# Setting the volume per atom of Mg3TeSeS (P3m1) by pressure

Objective: find the pressure at which the volume per atom of Mg3TeSeS (P3m1) reaches 26.91 Å³, within 0.10 Å³. Method: PBE calculations in VASP 6.6.1. Runs are available only at the following settings: 0, 0.5, 1 and 2 GPa.

Run 1 at 0 GPa: 27.85 Å³. Pressure lowers the volume per atom. With the value too high, this points to 1 GPa as the next setting. Result: 27.24 Å³. Drawing a straight line through the last two points puts the target near 1.54 GPa. The run at 2 GPa, the closest available setting, gives 26.69 Å³. The results for the adjacent settings 1 GPa and 2 GPa enclose 26.91 Å³, yet each lies outside the tolerance. The closest result belongs to 2 GPa and amounts to 26.69 Å³. Joining the two results by a straight line gives an estimate of about 1.60 GPa for the target.